At which shear strain between [11-20] and [1-100] does the mean nearest-neighbour distance of Li (hcp) reach 3.0116 Å, within 0.0030 Å? We answer this with calculations using PBE in ABINIT. We can only run the calculations at the following settings: 0, +1.8, +3.6 and +5.4 %. Values in between are not available.

We start at +1.8 % and get 3.0361 Å. That is too high, and one run alone does not tell us which way to go, so we make a second run at +5.4 %. It gives 2.9887 Å. A straight line through the last two runs reaches the target at about +3.7 %. The nearest setting available is +3.6 %, and it gives 3.0124 Å. We have hit the target of 3.0116 Å closely enough, so no more runs are needed. In total the search took three runs.

Here are all the runs from this walkthrough, shown in the order we ran them.

```
strain (%)  mean nearest-neighbour distance (Å)
1.8                                      3.0361
5.4                                      2.9887
3.6                                      3.0124
```